The biaxial strain in the (001) plane at which Ni3Pt (Cu3Au type) attains a volume per atom of 12.277 Å³, within 0.010 Å³, is sought through calculations with PBE in VASP. The runs are restricted to 0, +0.75, +1.5 and +2.25 %.

Run one, at 0 %, gives 12.199 Å³. It is known that stretching a crystal usually gives it more volume. As the value obtained so far is too low, +0.75 % is chosen next and yields 12.275 Å³. The target of 12.277 Å³ is thus met within the tolerance.